Calculations with PBEsol in GPAW 26.7.0, made for one candidate at a time, are to find which of 11 films that contain sulfur has an electron affinity of 4.231 eV, within 0.070 eV. The structures entering these calculations are those obtained earlier by relaxation with r2SCAN.

Previous calculations provide the band gap for all candidates.

\begin{tabular}{lrrr}
\hline
candidate & crystal structure & film & band gap (eV) \\
\hline
Ca3SeS2(11-20) & P-6m2 & 6.0 Å & 1.78 \\
Cd3Se2S(100) & Imm2 & 8.6 Å & 1.47 \\
Zn2BeS3(11-20) & P3m1 & 5.5 Å & 2.61 \\
ZnHgS2(10-10) & P6\_3mc & 10.2 Å & 0.73 \\
GaInTeS2(010) & Imm2 & 15.0 Å & 1.79 \\
NaYS2(11-20) & R-3m & 7.9 Å & 2.36 \\
MgCd5SeS5(10-10) & P31m & 12.4 Å & 1.75 \\
Cd3TeSeS(100) & Imm2 & 4.4 Å & 1.81 \\
Hg3TeS2(11-20) & P3m1 & 4.4 Å & 1.40 \\
KBiS2(10-10) & R-3m & 7.2 Å & 0.16 \\
HgGeS(11-20) & P3m1 & 5.3 Å & 1.09 \\
\hline
\end{tabular}

For films that contain sulfur, previous results indicate that the electron affinity is mostly smaller where the band gap is larger. The search uses this to select candidates.

1. ZnHgS2(10-10) is taken first, with a result of 4.841 eV.
2. Since the value is too high, Hg3TeS2(11-20) is chosen next for its larger band gap of 1.40 eV. It yields 3.921 eV.
3. By a linear estimate, a band gap of about 1.17 eV should meet the target. Among the remaining crystals, HgGeS(11-20) lies nearest with 1.09 eV. Its result is 4.212 eV.

The result agrees with 4.231 eV within the tolerance, which identifies this crystal as the one sought.